Calculations with PET-OMat-S, performed in UPET, were used to establish at which thickness of a film with (10-10) faces the mean nearest-neighbour distance of LiNbS2 (P6_3/mmc) came to 2.467 Å within a tolerance of 0.003 Å. The calculations were restricted to 5.8, 8.7, 11.5 and 14.4 Å, and no other settings were available.

The initial setting was 5.8 Å, for which 2.435 Å was obtained. Because the opening run sat at an extreme of the range and its result fell short of the target, the search continued from the one side left open. Setting 8.7 Å was tried next and yielded 2.467 Å. This value satisfied the tolerance set for the target, and the search finished after two runs in total.